Which of 13 crystals that contain sulfur has an elastic constant C44 of 7.7 GPa, within 1.0 GPa? We answer this by calculating the elastic constant C44 with PET-OMat-S in UPET, one candidate after the other. Earlier calculations give the volume per atom of each candidate, listed in the table below.

```json
[
  {"candidate": "K8SeS3", "structure": "Pm-3m", "volume per atom (Å³)": 35.726},
  {"candidate": "Zn3BeS4", "structure": "P-43m", "volume per atom (Å³)": 18.644},
  {"candidate": "Mn2TeS", "structure": "R-3m", "volume per atom (Å³)": 19.087},
  {"candidate": "Zn2CdSe2S", "structure": "I-4m2", "volume per atom (Å³)": 24.332},
  {"candidate": "BaLa3Sb3S", "structure": "P-6m2", "volume per atom (Å³)": 40.011},
  {"candidate": "Li2Cu2MoS4", "structure": "I-42m", "volume per atom (Å³)": 18.345},
  {"candidate": "HgS", "structure": "wurtzite", "volume per atom (Å³)": 27.014},
  {"candidate": "Hg8Te3Se4S", "structure": "P3m1", "volume per atom (Å³)": 32.604},
  {"candidate": "Zn8Se3S5", "structure": "P3m1", "volume per atom (Å³)": 21.454},
  {"candidate": "Hg6Te3Se2S", "structure": "P3m1", "volume per atom (Å³)": 33.197},
  {"candidate": "TlFe3S3", "structure": "P6_3/m", "volume per atom (Å³)": 19.152},
  {"candidate": "Li2Cu2SnS4", "structure": "I-42m", "volume per atom (Å³)": 20.008},
  {"candidate": "Ge2SeS", "structure": "P4/mmm", "volume per atom (Å³)": 21.516}
]
```

The search is guided by a trend seen in earlier results for crystals that contain sulfur. Those with a larger volume per atom mostly have a lower elastic constant C44.

For the first candidate, Zn8Se3S5, the calculation gives 26.7 GPa. Since the value is too high, we pick Hg8Te3Se4S, whose volume per atom is larger at 32.604 Å³. The calculation gives 11.3 GPa. From a straight line through the last two points, the target should lie near a volume per atom of 35.210 Å³. Among the remaining candidates, K8SeS3 (35.726 Å³) is closest, and it yields 7.4 GPa. Its result is within the tolerance, so the search stops here with this crystal as the answer.